A change in volume per atom of 0.80 %, to within 0.20 %, is the aim of a search among 9 point defects in crystals that contain sulfur. Candidates are calculated one at a time with PET-OMat-S in UPET 0.3.1. Earlier calculations give the following values of the distance to the site's neighbours for the candidates.

```
candidate  crystal structure                      defect  mean distance to neighbours (Å)
Mg2Zn3S5                 R3m                    6.67% Br                            2.752
KYS2                    R-3m                      25% As                            2.999
MgZn4Se4S                R3m  Li-doped, cell of 30 atoms                            2.534
CdCu2GeS4             Pmn2_1                    12.5% Br                            2.756
Zn3HgSeS3               P3m1  Li-doped, cell of 32 atoms                            2.433
NaLiY2S4                C2/m                    12.5% Hf                            2.585
K2SnAs2S6                P-3  Mg-doped, cell of 33 atoms                            2.482
Hf2SN2                 P-3m1                     8.33% C                            2.134
Hg5Te4S                  R3m                      25% Cl                            2.897
```

For point defects in crystals that contain sulfur, a larger distance to the site's neighbours has mostly been found together with a larger change in volume per atom. The next candidate is chosen on this basis. The search starts with CdCu2GeS4 with 12.5% Br, giving 5.84 %. This is too high, so a crystal with a smaller distance to the site's neighbours is taken next: Hf2SN2 with 8.33% C, with 2.134 Å. It gives 0.79 %. The crystal sought is thus found after two runs.